**Determination of the biaxial strain in the (010) plane at which Ti4Pb2O9F2 (C2/m) attains a given volume per atom**

At what biaxial strain in the (010) plane does the volume per atom of Ti4Pb2O9F2 (C2/m) come to 12.16 Å³? A result within 0.03 Å³ is accepted, and each run is made with r2SCAN in VASP 6.6.1. Only a limited set of settings is available for the calculations, namely -2, -1, 0, +1 and +2 %.

First, the calculation is carried out at −1 %. The result is 12.32 Å³. It is known that stretching a crystal usually gives it more volume. With the current value too high, the setting is therefore moved to −2 %, and 12.15 Å³ is obtained. This value is accepted, as it lies within the tolerance of the target. From interpolation between the runs, the setting for exactly 12.16 Å³ is estimated to be about −1.94 %.